Using r2SCAN+rVV10 in VASP, I searched for the strain along [0001] under uniaxial stress that brings the minimum direct gap of ZnCdSiGeO6 (R3) to 3.20 eV, within 0.01 eV. I took the crystal structures as relaxed with r2SCAN and did not relax them again. Runs can be done at 0, +1, +2 and +3 % and at no other setting.

The first run, at +3 %, gave 3.13 eV. Starting from the extreme setting gave a result below the target, so there was only one direction left to go. I moved to +2 %, and the result was 3.20 eV. Since this lies within the tolerance, no further runs were needed. The search took two runs in total.